I wanted to know at which pressure the mean nearest-neighbour distance of TaNb3N4 (R-3m) would come to 2.184 Å, within 0.001 Å. This was worked out with PBE calculations in VASP. Calculations could be done only for the settings 0, 2, 4 and 8 GPa, and no values between or beyond these were available.

The search began at 0 GPa, with a result of 2.201 Å.

At this point the value was too high. From physics, pressure usually brings the atoms closer together. Following this, 2 GPa was run next and gave 2.196 Å.

From a straight line through the two most recent runs, the target lay at about 6.8 GPa. The next run was made at 8 GPa, the nearest available setting, and gave 2.184 Å.

The result was within the tolerance, and the search ended here after three runs.